The target was an electron affinity of 4.162 eV for MgZnCd2S2O2 (Amm2), within 0.010 eV, reached by varying the thickness of a film with (110) faces. The calculations used PBE in VASP 6.6.1. Runs were possible only at 3.5, 5.2, 7 and 8.7 Å.

A first calculation at 5.2 Å returned 4.124 eV. One run below the target left the direction open, so the next was made at 3.5 Å. It gave 3.493 eV.

The direction was wrong, so the search turned to 7 Å, which gave 4.159 eV. As this lay within the tolerance, the search stopped here, having used three runs.

All runs described above are listed below in the order in which they were made.

\begin{tabular}{lr}
\hline
thickness (Å) & electron affinity (eV) \\
\hline
5.2 & 4.124 \\
3.5 & 3.493 \\
7 & 4.159 \\
\hline
\end{tabular}